Which of 12 crystals that contain bismuth has an effective hole mass of 0.48 mₑ, within 0.05 mₑ? The effective hole mass is calculated with rev-vdW-DF2 in Quantum ESPRESSO for one candidate at a time.

For each candidate, the minimum direct gap is known from earlier calculations and is given below.

| candidate | minimum direct gap (eV) |
|---|---|
| ScGe2BiTe5 (P3m1) | 0.64 |
| GaGe2BiS5 (P3m1) | 0.58 |
| Cd3Bi2S2Cl8 (C2/m) | 2.73 |
| Ge2Bi2Se5 (P-3m1) | 0.32 |
| Sr2Bi2Se5 (P-3m1) | 0.60 |
| GeBiSbTe4 (P2_1/m) | 0.37 |
| BiSbTe2S (Cm) | 0.55 |
| CuBiNCl (R3m) | 0.64 |
| BiSbO4 (Cmmm) | 1.78 |
| GeSnBi4Te8 (C2/m) | 0.40 |
| GeBi2Se4 (R3m) | 0.35 |
| AuBiNF (P3m1) | 0.83 |

Earlier results for crystals that contain bismuth show that those with a larger minimum direct gap mostly have a larger effective hole mass. This guides the choice of candidates.

First, BiSbTe2S is calculated, giving an effective hole mass of 0.27 mₑ. The result lies below the target. The search therefore moves to AuBiNF, whose minimum direct gap is larger at 0.83 eV, and obtains 1.38 mₑ. A straight line through the last two results places the target at a minimum direct gap of about 0.60 eV. Of the remaining candidates, Sr2Bi2Se5 comes closest with 0.60 eV, and it gives 0.44 mₑ. The crystal therefore meets the requirement, and no further candidate is examined.